Aim: to find the share of P replaced by Sb at which the mean nearest-neighbour distance of In2AsP (R3m) reaches 2.6402 Å, within 0.0060 Å. Method: PBEsol calculations in VASP. The protocol allows calculations at 0, 25, 50, 75 and 100 % and at no intermediate or further settings.

First setting: 0 %. Result: 2.5704 Å. Since the result at the extreme setting was already too low, the search continues on the one remaining side with 25 %, which gives 2.5974 Å.

A straight line through the last two runs reaches the target at about 65 %. The nearest available setting is 75 %, which gives 2.6504 Å. The target is bracketed by the runs at 25 % and 75 %. A run at 50 %, inside that range, gives 2.6214 Å. The target of 2.6402 Å falls between the results for 50 % and 75 %, which are neighbouring settings, and no available setting lies between them. Both results miss the tolerance. The better of the two is 75 %, with 2.6504 Å, and a straight-line estimate puts the target at about 66 %.